### Locating the biaxial strain in the (001) plane at which Y2AlSi2 (Immm) reaches a target mean nearest-neighbour distance

We search for the biaxial strain in the (001) plane at which the mean nearest-neighbour distance of Y2AlSi2 (Immm) reaches 2.7084 Å within 0.0020 Å, using r2SCAN calculations in VASP. The available settings are limited to -0.75, 0, +0.75 and +1.5 %.

The search begins at +0.75 %, which gives 2.6976 Å. So far the result is too low. From physics, stretching a crystal usually moves its atoms apart. This points to +1.5 %, and the run gives 2.7098 Å.

This value is within the tolerance, which ends the search. Between the runs, exactly 2.7084 Å corresponds to roughly +1.414 %.